Looking among antimony-doped crystals for a given substitution energy

Target: a substitution energy of 2.2 eV (tolerance 0.1 eV) among 13 antimony-doped crystals. I run r2SCAN in the unnamed code on one candidate after another. Table of distance to the site's neighbours for the candidates, taken from earlier calculations:

| candidate | crystal structure | defect | mean distance to neighbours (Å) |
|---|---|---|---|
| Sn3PbTe4 | Cmmm | Sb-doped, cell of 32 atoms | 3.10 |
| Si7SnC8 | F-43m | Sb-doped, cell of 32 atoms | 2.10 |
| SiSn | Pmma | Sb-doped, cell of 32 atoms | 2.73 |
| Ca3GeO | Imma | Sb-doped, cell of 30 atoms | 3.39 |
| Ge2Sn4Te3Se3 | Pm | Sb-doped, cell of 24 atoms | 3.02 |
| ZnCu2SiS4 | Pmn2_1 | Sb-doped, cell of 32 atoms | 2.52 |
| ScInTe2 | R3m | Sb-doped, cell of 28 atoms | 2.96 |
| AlCo2Si2 | P-3m1 | Sb-doped, cell of 45 atoms | 2.66 |
| In2AsP | Pmn2_1 | Sb-doped, cell of 32 atoms | 2.77 |
| IrSn2 | fluorite | Sb-doped, cell of 24 atoms | 2.74 |
| CuPtAsS2 | Cmc2_1 | Sb-doped, cell of 30 atoms | 2.65 |
| Al2Ga2AsPN2 | P2 | Sb-doped, cell of 32 atoms | 2.51 |
| Ag4SnBi | F-43m | Sb-doped, cell of 24 atoms | 3.31 |

Earlier results for antimony-doped crystals show that those with a larger distance to the site's neighbours mostly have a lower substitution energy. I use this to choose the next candidate.

Run 1 is Sb-doped Ag4SnBi, giving 0.2 eV.

Since the value is too low, I pick Sb-doped IrSn2, whose distance to the site's neighbours is smaller at 2.74 Å. Result: 0.1 eV.

Against the rule of thumb, Sb-doped IrSn2 takes me further from the target. The distance to the site's neighbours alone does not decide it, and I go on. Since the value is too low, I pick Sb-doped Si7SnC8, whose distance to the site's neighbours is smaller at 2.10 Å. Result: 4.0 eV.

Taking the last two results as a straight line, the target lies at a distance to the site's neighbours near 2.40 Å, so I calculate Sb-doped Al2Ga2AsPN2 (2.51 Å) next: 2.3 eV.

This is the crystal I was looking for, and the search ends after four runs.